This section asks which biaxial strain in the (001) plane gives Ba3HfTi2O9 (P4mm) a minimum direct gap of 2.07 eV, within 0.02 eV, and answers it with RPBE calculations in SIESTA. The crystal structures had been relaxed beforehand with PBE. Calculations can be done at -3.6, -2.4, -1.2 and 0 % and at no other setting.

At -1.2 %, the first run gives 2.23 eV.

The result exceeds the target, and a single run gives no direction. A second run at 0 % yields 2.06 eV.

This agrees with 2.07 eV to within the tolerance, and the search is complete.

By interpolation between the runs, exactly 2.07 eV corresponds to about -0.07 %.